At which pressure does the density of AlCoCu (Pm) reach 7.15 g/cm³, within 0.02 g/cm³? Calculations with SevenNet-l3i5 in SevenNet 0.13.0 answer this. The choice is limited to 0, 2.5, 5 and 7.5 GPa, since these are the only settings at which runs can be made.

The search starts at 0 GPa, with a result of 6.83 g/cm³. It is known that pressure raises the density. As the value obtained so far is too low, the search moves to 5 GPa, and the result there is 7.04 g/cm³.

A straight line through the last two runs reaches the target at about 7.6 GPa. The nearest available setting is 7.5 GPa, which gives 7.14 g/cm³. Since this falls within the tolerance, the search is complete after three runs.